My target is a minimum direct gap of 1.682 eV for MgZn2SeS2 (P3m1), with a tolerance of 0.010 eV. I vary the pressure and calculate each setting with PBEsol in Quantum ESPRESSO 7.5. The starting point was a set of structures relaxed earlier with PBE. I can only run calculations at the following settings: 0, 1, 2, 3 and 4 GPa.

I started at 4 GPa, which gives 1.794 eV. Since the first value, taken at one end of the available settings, was too high, the remaining candidates all lie on a single side. Next comes 3 GPa, and it gives 1.743 eV. Drawing a straight line through the last two results, I estimate the target at roughly 1.8 GPa. I ran the closest available setting, 2 GPa, and got 1.689 eV. That is close enough to the target of 1.682 eV, and the search ends here.